Which of 10 crystals of space group R3m has a minimum direct gap of 5.4 eV, within 0.1 eV? The minimum direct gap is calculated with r2SCAN in VASP for one candidate at a time. The crystal structures had been relaxed beforehand with rev-vdW-DF2. For all candidates, the mean atomic mass is known beforehand. It is listed below.

```
candidate   mean atomic mass (u)
TaPb3PO8                   73.96
GeBi2Te2S2                115.70
VPb3PO8                    63.96
BN                         12.41
Ge2BiSbTe5                123.78
GePbAsP                    96.43
PbSnS2                     97.51
NaPO3                      20.39
GeSb2Te2S2                 90.78
NbPb3PO8                   67.19
```

Among crystals of space group R3m, a higher mean atomic mass has mostly gone together with a smaller minimum direct gap in earlier results, and the choice of candidates follows this trend. First, PbSnS2 is calculated. Its minimum direct gap comes out as 1.3 eV. To raise the value, a crystal with a lower mean atomic mass is needed. BN, with 12.41 u, gives 5.4 eV. This crystal meets the target, and the search ends after two runs.